# Na3Sb (P6_3/mmc): search over thickness of a film with (0001) faces for a target electron affinity

Calculations with PBE in CP2K were used to find the thickness of a film with (0001) faces that brought the electron affinity of Na3Sb (P6_3/mmc) to 2.251 eV, within 0.006 eV. The calculations started from structures already relaxed with PBEsol. Only the settings 4.7, 9.5, 14.2 and 18.9 Å were available for runs.

The first run, at 18.9 Å, gave 2.278 eV. The first run had used a setting at one end of the range, and its result was too high. Only settings on one side were left, so 9.5 Å came next. It gave 2.232 eV. Since the target fell between the runs at 9.5 Å and 18.9 Å, a run at 14.2 Å was made next. Result: 2.252 eV. The result lay within the tolerance, so the search stopped there.